# Matching a wanted uniaxial stress for Ta5W2C7 (R-3m) by adjusting the strain along [1-100] under uniaxial stress

We want the strain along [1-100] under uniaxial stress at which Ta5W2C7 (R-3m) has a uniaxial stress of 3.9 GPa, to within 0.8 GPa. The runs use PET-OMat-S in UPET 0.3.1. The available settings are -2, -1, +1 and +2 %. There are no runs at any other setting.

Starting point: -1 %, which gives -3.8 GPa. The value so far is too low. Since more stretching needs more tensile stress, the next setting to try is +2 %, on the side that this points to. It gives 7.8 GPa. A linear estimate from the last two runs gives about +1.0 %. The closest available setting is +1 %, and it gives 4.1 GPa. Inside the tolerance. The search finishes after three runs.

The table below repeats each run from the text above, in chronological order.

```
strain (%)  uniaxial stress (GPa)
-1                           -3.8
2                             7.8
1                             4.1
```